The aim here is to find the biaxial strain in the (0001) plane at which the strain normal to the plane of Nb2TeSeS2 (R3m) equals -0.28 % to within 0.04 %. The calculations use PBE+D3(BJ) as implemented in VASP 6.6.1. Calculations are available only at -1.5, -0.75, +0.75 and +1.5 %.

The initial run is made at -0.75 % and gives 0.17 %.

It is known that a crystal that is stretched in a plane usually gets thinner across it. Given a result that is too high, the search continued with +0.75 %, which gave -0.17 %.

A straight line through the last two runs reaches the target at about +1.24 %. The nearest available setting is +1.5 %, which gives -0.36 %.

No available setting meets the tolerance. The results for +0.75 % and +1.5 %, which are neighbours, bracket the target of -0.28 % without reaching it. Of the two, +1.5 % comes closest at -0.36 %. Linear interpolation places the target at about +1.18 %.